# Picking one of the crystals that contain tungsten by its volume per atom

The question was which of 13 crystals that contain tungsten had a volume per atom of 21.88 Å³, within 0.30 Å³. We calculated the volume per atom one candidate at a time, with PBE+D3(BJ) in VASP.

We already had the mean atomic mass of all candidates. Here it is.

| candidate | mean atomic mass (u) |
|---|---|
| TaW2MoSe8 (P3m1) | 106.36 |
| NbW2MoSe5S3 (Pm) | 87.30 |
| WTeSe (P6_3mc) | 130.14 |
| NbWS4 (P-6m2) | 67.50 |
| WMoTeS3 (P3m1) | 83.93 |
| WMoTe2Se2 (Imm2) | 115.49 |
| WMo3S8 (Imm2) | 60.68 |
| ReWTe3Se (P3m1) | 138.64 |
| NbWSn2S8 (Cm) | 64.22 |
| WMoTe4 (C2/m) | 131.70 |
| Nb2W2Te3S5 (Pm) | 91.38 |
| WMoBr2N2 (P-6m2) | 77.94 |
| WMoN2Cl2 (P-6m2) | 63.12 |

Among crystals that contain tungsten, a higher mean atomic mass had mostly gone with a larger volume per atom in earlier results. We used this to choose.

We started with WMoTeS3. It gave 18.85 Å³.

The result was below the target. We chose WMoTe2Se2, whose mean atomic mass was higher at 115.49 u. It gave 22.07 Å³.

With 22.07 Å³, WMoTe2Se2 was close enough to 21.88 Å³. The search used two runs.